**Tuning the volume per atom of In2O3 (R-3c) through the share of In replaced by Ti**

At what share of In replaced by Ti does the volume per atom of In2O3 (R-3c) reach 10.573 Å³, within 0.100 Å³? Calculations with PBE in VASP 6.6.1 answer the question. Runs were possible at a fixed set of values, namely 0, 25, 50, 75 and 100 %.

The first run, at 75 %, gives 11.384 Å³. That is too high. A single run does not show which way to go, so a second run follows at 25 %. It gives 12.816 Å³. Wrong direction, then. The search switches to the other side, at 100 %, which yields 10.549 Å³. It lies within the tolerance of the target. No further run is needed. Interpolating between the calculated points gives about 99.3 % for exactly 10.573 Å³.